# Finding the biaxial strain in the (0001) plane that gives GaSbP6 (R3m) a chosen in-plane stress

The aim is to find the biaxial strain in the (0001) plane at which GaSbP6 (R3m) has an in-plane stress of -1.28 GPa, within 0.30 GPa. Method: PBEsol in VASP 6.6.1. Runs are possible only at the following settings: -2, -1, +1 and +2 %.

The search starts at +1 %, with a result of 1.37 GPa. The value so far is too high. Since more stretching needs more tensile stress, the next setting is -2 %. It gives -2.79 GPa.

A linear estimate from the last two runs puts the target near -0.9 %. The closest setting, -1 %, gives -1.40 GPa. Close enough to the target. Search finished after three runs.

The table gives every run from this text in the order it was made.

| strain (%) | in-plane stress (GPa) |
|---|---|
| 1 | 1.37 |
| -2 | -2.79 |
| -1 | -1.40 |